We screen 10 crystals of space group R3m for a Debye temperature of 245 K, within 10 K, calculating one candidate after another with PBEsol in Quantum ESPRESSO 7.5. Earlier calculations provide the volumes per atom below for the candidates.

| candidate | volume per atom (Å³) |
|---|---|
| BeHgS2 | 19.21 |
| CsClO3 | 19.37 |
| CsKPt4Se6 | 26.69 |
| MgZnSe2 | 24.16 |
| Al7As6P | 22.53 |
| CdHgS2 | 25.14 |
| Cd2TeSe | 31.21 |
| B2SbP | 14.62 |
| HgCdTe2 | 34.58 |
| ZnCdSeS | 23.44 |

The choice is guided by earlier results for crystals of space group R3m: where the volume per atom is larger, the Debye temperature is mostly lower.

CdHgS2 comes first and gives 186 K. To raise the result, Al7As6P is chosen for its smaller volume per atom of 22.53 Å³. It gives 398 K. A linear estimate from the last two results gives a volume per atom of about 24.41 Å³. The closest remaining candidate, MgZnSe2 at 24.16 Å³, yields 249 K. The result is within tolerance, and the search ends with this crystal after three runs.